Finding a wanted effective hole mass among crystals that contain sulfur

We search 15 crystals that contain sulfur for one with an effective hole mass of 0.305 mₑ, within 0.040 mₑ. Each candidate is calculated in turn with LDA in VASP.

The minimum direct gap of each candidate is known from previous calculations and is given in the table.

| candidate | minimum direct gap (eV) |
|---|---|
| ZnHgS2 (P3m1) | 0.358 |
| WMoSe2S2 (P-6m2) | 1.246 |
| Cd6SeS5 (P3m1) | 0.630 |
| ZnCd6S7 (I-4m2) | 1.037 |
| ZnAlBS4 (I-4) | 2.969 |
| Mg4TeSe2S (Amm2) | 1.629 |
| AlGaIn2S6 (P-6m2) | 0.425 |
| In2S3 (I4_1/amd) | 1.049 |
| SiSn3S8 (R-3m) | 0.822 |
| Li2Bi2Se3S (Imm2) | 0.618 |
| MgPbS2 (R3m) | 1.586 |
| W4Se5S3 (Pm) | 1.173 |
| Ge5Te4S (Cm) | 0.398 |
| SrSnS2 (P2_1/c) | 1.165 |
| Mg5SeS4 (I4/mmm) | 2.582 |

Among crystals that contain sulfur, a larger minimum direct gap has in earlier results mostly gone with a larger effective hole mass, and we use this to pick the next candidate.

The first candidate is W4Se5S3, and its effective hole mass comes out as 0.777 mₑ. We need a lower value, so we choose ZnHgS2 with its smaller minimum direct gap of 0.358 eV. It gives 0.162 mₑ. A straight line through the last two points reaches the target at a minimum direct gap near 0.548 eV. The best match left is Li2Bi2Se3S, with a minimum direct gap of 0.618 eV, which gives 0.124 mₑ. The rule of thumb fails for Li2Bi2Se3S, whose result lies further from the target. So the minimum direct gap is only part of the story, and we go on. Since the value is too low, we move to ZnCd6S7, which has a larger minimum direct gap (1.037 eV). The result is 0.268 mₑ. This is the crystal we were after, which ends the search after four runs.